Tuning the mean nearest-neighbour distance of Ir (fcc) through the biaxial strain in the (001) plane

The mean nearest-neighbour distance of Ir (fcc) is to be brought to 2.651 Å, within 0.005 Å, by choosing the biaxial strain in the (001) plane. Calculations use optB86b-vdW in VASP 6.6.1. Only the settings -3, -1.5, 0, +1.5 and +3 % are available for calculation.

Run 1 is at 0 % and gives 2.730 Å.

The last result was too high. The relevant physical fact is that stretching a crystal usually moves its atoms apart. Accordingly, -3 % was chosen next. This run gave 2.648 Å. This result matches the target of 2.651 Å within the tolerance. The search ends here, after two runs.